Aim: among 12 crystals of space group I-4m2, find one with a minimum direct gap of 2.51 eV, within 0.10 eV. Candidates are calculated one by one with PBEsol in the unnamed code.

Earlier calculations give the formation energy of each candidate:

| candidate | formation energy (eV/atom) |
|---|---|
| SiGe9 | 0.010 |
| ThHfSi2O8 | −3.273 |
| Hf2TiSiO8 | −3.236 |
| LaTa2AgO7 | −2.672 |
| Sc2AlGa2N5 | −1.124 |
| Si4GeC5 | −0.139 |
| AlGa4As3P2 | −0.369 |
| SiGeSn2O8 | −1.868 |
| La3Si2N3O4 | −2.331 |
| ZrTiO4 | −3.274 |
| TiSi4C5 | −0.170 |
| Ga2CuPS2 | −0.534 |

Earlier results for crystals of space group I-4m2 show that a higher formation energy mostly goes with a smaller minimum direct gap, which guides the choice.

Starting with Sc2AlGa2N5, the calculated minimum direct gap is 2.19 eV. The result is too low. Next comes SiGeSn2O8, whose formation energy is lower (−1.868 eV/atom). It gives 1.65 eV. Against the rule of thumb, SiGeSn2O8 lands further from the target. The formation energy alone does not decide the result, and the search continues. Since the result falls short of the target, the next candidate is chosen with a lower formation energy. This is LaTa2AgO7, with a formation energy of −2.672 eV/atom, and its calculation yields 1.19 eV. Moving away from the target, LaTa2AgO7 shows that formation energy is not the only factor. The search goes on. To go up, the next choice is ZrTiO4, whose formation energy of −3.274 eV/atom is lower. It gives 2.54 eV. This crystal fits the target, so the search stops here.